Using VASP with mBEEF, I searched for the share of S replaced by Se at which the lattice parameter a of SnS2 (Fd-3m) comes to 10.85 Å, within 0.02 Å. Calculations were possible at 0, 25, 62.5, 87.5 and 100 %, and at no other settings.

Starting at 25 % gives 10.62 Å. The value is below the target, but one run says nothing about the slope. A second run at 62.5 % gives 10.80 Å.

Still short of the target in the right direction, so I continued to 87.5 % and got 10.92 Å. This search ends without a match. The target, 10.85 Å, falls between the results for the neighbouring settings 62.5 % and 87.5 %, and neither is close enough. 62.5 % comes nearest, with 10.80 Å. A linear estimate puts the target at roughly 73 %.